Aim: among 11 crystals that contain strontium, find one with a mean nearest-neighbour distance of 2.09 Å, within 0.04 Å. Candidates are calculated one by one with CHGNet 0.3.0 in the chgnet package. The mean atomic mass is already known for each candidate:

| candidate | mean atomic mass (u) |
|---|---|
| Sr3BiP (Pm-3m) | 101 |
| SrTe (rock salt) | 108 |
| Sr2HfO4 (I4/mmm) | 60 |
| SrCrO2 (P4/mmm) | 43 |
| SrNbO3 (Pnma) | 46 |
| BaSr3Si4N8 (Cm) | 39 |
| SrCaZrVO6 (Pmmm) | 37 |
| SrZrHfSnO6 (R3m) | 57 |
| BaSrTi2O6 (Fm-3m) | 42 |
| Sr2VAlO6 (Fm-3m) | 35 |
| SrMgMoPbO6 (I-4) | 51 |

Guide for the search: in crystals that contain strontium, earlier results pair a higher mean atomic mass mostly with a larger mean nearest-neighbour distance. First candidate: Sr2HfO4, with a mean nearest-neighbour distance of 2.17 Å. A lower mean atomic mass should lower the result. Candidate SrMgMoPbO6 (51 u) gives 2.10 Å. This crystal is the one sought. Search complete.